# The maximum zone-centre vibration frequency of CsCdBr3 (cubic perovskite) as a function of share of Br replaced by I

Goal: a maximum zone-centre vibration frequency of 160.4 cm⁻¹ for CsCdBr3 (cubic perovskite), within 2.0 cm⁻¹, by choice of share of Br replaced by I. The runs are done with PBEsol in VASP. The calculations can be set up for the following settings and no others: 0, 33.3, 66.7, 83.3 and 100 %.

A first run at 83.3 % returns 141.7 cm⁻¹. Too low, but a single point does not tell the direction. The second run, at 66.7 %, gives 147.0 cm⁻¹.

A straight line through the last two points hits the target at about 25 %. At 33.3 %, the closest available, we obtain 161.2 cm⁻¹. This falls within the tolerance. The search is complete after three runs.